The task is to find which of 14 crystals with the zinc-blende structure has a bulk modulus of 166 GPa, within 5 GPa. We calculate the bulk modulus one candidate at a time with SevenNet-0 in SevenNet.

The table below lists the mean nearest-neighbour distance of each candidate from earlier calculations.

| candidate | mean nearest-neighbour distance (Å) |
|---|---|
| InN | 2.1905 |
| TiC | 2.0561 |
| RbF | 2.7262 |
| InBi | 2.9659 |
| GaSb | 2.6923 |
| ZnTe | 2.6779 |
| ScN | 2.1207 |
| InGe | 2.6988 |
| HgSe | 2.7166 |
| HfN | 2.1256 |
| InSb | 2.8730 |
| CdS | 2.5730 |
| AlAs | 2.4805 |
| CdSe | 2.6899 |

Earlier results for crystals with the zinc-blende structure show that a larger mean nearest-neighbour distance mostly goes with a lower bulk modulus. This guides the choice of the next candidate.

The search begins with HgSe. Its bulk modulus comes out at 42 GPa.

That is too low, so the next candidate has a smaller mean nearest-neighbour distance: TiC, at 2.0561 Å. It gives 165 GPa.

That value meets the target, which identifies this crystal and ends the search.